At which strain along [100] under uniaxial stress does the volume per atom of Ta2WMoP4 (Pmm2) come to 14.812 Å³, within 0.006 Å³? This is found out here by a series of calculations with PET-OMAD-S, carried out in UPET 0.3.1. Runs are restricted to a fixed set of settings, namely -1, -0.5, 0, +0.5 and +1 %.

The first run is made at 0 %, and a value of 14.752 Å³ is obtained. The result obtained so far is too low. This can be corrected by using the fact that stretching a crystal usually gives it more volume. On that basis +1 % is chosen, giving 14.814 Å³. The target is therefore met within the tolerance, and the search ends here after two runs. If the runs are interpolated, exactly 14.812 Å³ would be reached at about +0.968 %.